Picking a candidate from crystals that contain indium with a given bulk modulus

Out of 14 crystals that contain indium, the goal is one with a bulk modulus of 31 GPa, within 6 GPa. Candidates are calculated one after another with PBE in the unnamed plane-wave code. The formation energy of every candidate is available from previous calculations, listed below.

```
candidate	formation energy (eV/atom)
La4InGe4Sn (P4/m)	-0.787
AlGa2In3As3P3 (P31c)	-0.278
MgIn2As2 (R-3m)	-0.270
Sc3GaIn2N6 (R3)	-0.836
Al2Ga3InN6 (C2/m)	-0.239
In4SbAs3 (P3m1)	-0.184
In3O4 (Fd-3m)	-1.406
AlGa2InSb3As (Cm)	-0.159
Li3InB (Pm-3m)	0.331
Sc4InN5 (I4/mmm)	-1.425
GaInSe3 (R-3)	-0.425
ScZn4InO7 (P6_3/mmc)	-1.805
AlGa2InSb4 (Cm)	-0.142
ScIn5N6 (Pmm2)	-0.154
```

Earlier results for crystals that contain indium show that those with a higher formation energy mostly have a lower bulk modulus. That is a useful guide when choosing the next candidate.

First up is Al2Ga3InN6, with a bulk modulus of 208 GPa. Too high. A higher formation energy should help, so Li3InB is next, with a formation energy of 0.331 eV/atom, and it gives 28 GPa. Li3InB meets the target with 28 GPa, after two runs.